# Matching the band gap to a target across crystals of space group I-4

Which of 13 crystals of space group I-4 has a band gap of 6.255 eV, within 0.200 eV? The band gap is calculated with HSE06@PBE in GPAW, one candidate at a time. Geometries come from an earlier relaxation with PBEsol. The candidates and their known mean atomic mass:

| candidate | mean atomic mass (u) |
|---|---|
| LiGa2AgTe4 | 96 |
| AlHgBiTe4 | 135 |
| ZnSO4 | 27 |
| CdSO4 | 35 |
| LiGeBS4 | 31 |
| HfC5N8 | 25 |
| Al4As3PO16 | 26 |
| HfGe5N8 | 47 |
| MgZrHfPbO6 | 60 |
| GaInCdSe4 | 88 |
| Si4PbC5 | 38 |
| HfSi5N8 | 31 |
| LiZnPO4 | 24 |

Guide for the choice: in earlier results for crystals of space group I-4, the band gap was mostly smaller where the mean atomic mass was higher. We start with LiGeBS4 and obtain 3.574 eV. The result is below the target. We move to a lower mean atomic mass and take LiZnPO4 (24 u), which gives 6.184 eV. It meets the target 6.255 eV, and the search ends with this crystal.